Which biaxial strain in the (0001) plane brings the mean nearest-neighbour distance of Co3NiGe4 (R3) to 2.3614 Å, within 0.0010 Å, was established by successive PBEsol calculations with Quantum ESPRESSO 7.5. Calculations are available only at -1.6, -0.8, 0, +0.8 and +1.6 %, so the search is confined to these settings.

The value obtained at 0 %, the starting point, is 2.3690 Å.

Because stretching a crystal usually moves its atoms apart, a result that is too high points to the side of the range where -0.8 % lies, and the run at that setting gave 2.3619 Å.

That result falls within the tolerance, which brought the search to an end.